Which of 12 crystals of three elements has a density of 10.05 g/cm³, within 0.30 g/cm³? We answer this by calculating one candidate at a time with MACE-MPA-0 in MACE. For every candidate, the mean atomic mass is known beforehand. It is given in the following table.

```
candidate          mean atomic mass (u)
PbSnS2 (R-3m)                      97.5
Si8SnC (R3m)                       35.5
Ba3Y2O6 (I4/mmm)                   62.3
VMoC2 (P4/mmm)                     42.7
ScVB4 (Pmmm)                       23.2
Hf3SnO8 (P4/mmm)                   65.2
GaCoCu2 (Heusler)                  63.9
Li4ZrO4 (Cmcm)                     20.3
Li8S3O (Pm-3m)                     14.0
HfTaC (P3m1)                      123.8
SrPt2As2 (P4/nmm)                 125.5
Mn2AlCo (F-43m)                    48.9
```

The choice is guided by earlier results for crystals of three elements. In those, crystals with a higher mean atomic mass mostly show a higher density.

Run 1: GaCoCu2, which gives 8.62 g/cm³.

That is too low, so a crystal with a higher mean atomic mass is next: Hf3SnO8, with a mean atomic mass of 65.2 u. It gives 9.88 g/cm³.

This crystal is therefore the one we were looking for, and the search ends after two runs.